**Which strain along [11-20] under uniaxial stress brings ZrCo3B2 (P6/mmm) to the wanted minimum optical phonon frequency?**

Our target is a minimum optical phonon frequency of 152.5 cm⁻¹ for ZrCo3B2 (P6/mmm), within 0.2 cm⁻¹. We vary the strain along [11-20] under uniaxial stress and calculate each setting with PBEsol in the unnamed plane-wave code. We restrict the search to -1, 0, +1 and +2 %, since the setup allows runs at these settings only.

At +1 %, the first calculation yields 152.1 cm⁻¹. Too low so far. To learn which way to go, we add a run at +2 %, which gives 153.2 cm⁻¹. No setting meets the tolerance. The neighbouring settings +1 % and +2 % bracket 152.5 cm⁻¹, and +1 % comes closest with 152.1 cm⁻¹. Interpolating linearly between them puts the target at about +1.4 %.